The task: find, among 14 crystals that contain magnesium, a crystal whose effective electron mass comes within 0.010 mₑ of 0.382 mₑ. ABINIT computes one candidate after the other with PBEsol.

The table below shows the minimum direct gap of every candidate, taken from earlier calculations.

| candidate | structure | minimum direct gap (eV) |
|---|---|---|
| Mg3H3N | Pm-3m | 3.5 |
| KMgBi | P4/nmm | 0.5 |
| MgSiN2 | I-42d | 3.6 |
| MgZnSe2 | P3m1 | 1.6 |
| MgZn2TeS2 | P3m1 | 0.4 |
| KMgAs | P4/nmm | 1.2 |
| MgGeO3 | Pnma | 3.1 |
| MgGeO2 | R-3m | 1.4 |
| MgZn2Se3 | P3m1 | 1.5 |
| Mg3AsH3 | Pm-3m | 2.2 |
| MgCd3SeS3 | P3m1 | 1.0 |
| MgHgS2 | P-4m2 | 1.1 |
| MgZn3O4 | P-43m | 1.3 |
| MgGa3InCdO8 | R3m | 1.9 |

Earlier results for crystals that contain magnesium show that those with a larger minimum direct gap mostly have a larger effective electron mass as well. This trend guides the choice of candidates.

The search starts with MgZn2Se3. Its effective electron mass is 0.114 mₑ.

Since the value lies below the target, we choose MgSiN2 for its larger minimum direct gap, 3.6 eV. Its result is 0.419 mₑ.

The last two results, joined by a straight line, suggest a minimum direct gap of about 3.3 eV. Among those left, MgGeO3 (3.1 eV) fits best. Its result is 0.383 mₑ.

With that, the search finds its crystal and ends.